## The search for a specified band gap among crystals that contain lithium

The task is to find, among 10 crystals that contain lithium, a crystal whose band gap is 1.484 eV, with a tolerance of 0.100 eV. Each candidate is calculated in turn using PW91 in VASP. The calculations use structures that had previously been relaxed with PBEsol.

For each candidate we already know the mean atomic mass, as listed below.

| candidate | structure | mean atomic mass (u) |
|---|---|---|
| LiMnBi2 | P4/nmm | 120.0 |
| Rb2LiInCl6 | P4/mmm | 50.5 |
| LiMnPd2 | Heusler | 68.7 |
| LiGaS2 | P-3m1 | 35.2 |
| Na2Li3F5 | I4/mmm | 16.2 |
| LiTaO3 | Cmcm | 47.2 |
| Cs2LiInCl6 | P4/mmm | 60.0 |
| NaSr6LiIr2O12 | R32 | 51.5 |
| LiFe6Si2Ge2 | R3m | 49.4 |
| K2LiInCl6 | P4/mmm | 41.3 |

The choice is guided by earlier results for crystals that contain lithium, in which those with a higher mean atomic mass mostly have a smaller band gap.

1. The search begins with Na2Li3F5, for which the calculation gives 7.085 eV.
2. The result is above the target. We therefore move to a higher mean atomic mass and take LiMnPd2 (68.7 u), which gives 0.000 eV.
3. Assuming a straight line through the last two results gives an estimated mean atomic mass of 57.7 u. Of the candidates still open, Cs2LiInCl6, with 60.0 u, is closest. It gives 1.056 eV.
4. From the last two results, a straight line suggests a mean atomic mass of about 56.5 u. The remaining candidate closest to this is NaSr6LiIr2O12 (51.5 u), giving 0.000 eV.
5. The result for NaSr6LiIr2O12 moved away from the target, against the rule of thumb, so mean atomic mass is not all that counts. The search goes on. As the result lies below the target, the next choice is LiGaS2, with a lower mean atomic mass of 35.2 u. It gives 1.446 eV.

That matches the target, 1.484 eV, and the search ends here.